Which of the crystals that contain lead reaches the wanted longitudinal speed of sound

Which of 12 crystals that contain lead has a longitudinal speed of sound of 4.417 km/s, within 0.100 km/s? The candidates were calculated one at a time with MACE-MPA-0 in MACE 0.3.16 to answer this.

For each candidate, the volume per atom is already known from previous calculations and is shown below.

| candidate | volume per atom (Å³) |
|---|---|
| Ba2HfPbO6 (P4/mmm) | 15.6 |
| ZrPb2O6 (P-3m1) | 12.6 |
| SnPb2Se4 (Ama2) | 31.1 |
| Sn4Pb2Se3S3 (P2/m) | 27.3 |
| HfTiPb2O6 (P4/mmm) | 13.5 |
| Ga4SiPb (R3m) | 22.0 |
| SnPb2TeSe2 (Immm) | 31.1 |
| Si2PbN4 (I-42d) | 12.2 |
| LaNbPb2O6 (C2/m) | 15.9 |
| Pb4TeSe2S (I4/mmm) | 31.0 |
| ZnCuPb2O6 (R3) | 12.5 |
| LaTiAlPbO6 (P4/nmm) | 11.9 |

For crystals that contain lead, previous results indicate that the longitudinal speed of sound is mostly lower when the volume per atom is larger, and the search made use of this.

The first candidate is SnPb2TeSe2, whose longitudinal speed of sound comes out as 3.017 km/s. To raise the value, the search moves to a smaller volume per atom and takes Ga4SiPb (22.0 Å³), which gives 2.749 km/s. The value for Ga4SiPb runs counter to the rule of thumb and moves away from the target, so the volume per atom alone does not settle the matter, and the search continues. Since the result lies below the target, the next candidate has a smaller volume per atom. It is LaTiAlPbO6, at 11.9 Å³, and it gives 6.643 km/s. A linear estimate from the two latest results places the target near a volume per atom of 17.7 Å³, so LaNbPb2O6, whose volume per atom of 15.9 Å³ is the closest among those remaining, is next. It gives 4.369 km/s. This is the crystal the search was looking for, so no further candidates were examined.